The mean nearest-neighbour distance of HfC (rock salt) as a function of share of C replaced by N

Using Quantum ESPRESSO with PBEsol, we search for the share of C replaced by N giving HfC (rock salt) a mean nearest-neighbour distance of 2.3045 Å, within 0.0030 Å. Runs can only be done at 0, 25, 50, 75 and 100 %.

A first run at 75 % returns 2.2627 Å. Too low so far. To find the right direction, a second run at 100 % is made, giving 2.2484 Å. Drawing a straight line through the last two points puts the target near 2 %. We run the closest available setting, 0 %, and get 2.3047 Å. Since this falls within the tolerance, no further run is needed.

The following table gives each run in turn, from first to last.

```
share replaced (%)  mean nearest-neighbour distance (Å)
75                                               2.2627
100                                              2.2484
0                                                2.3047
```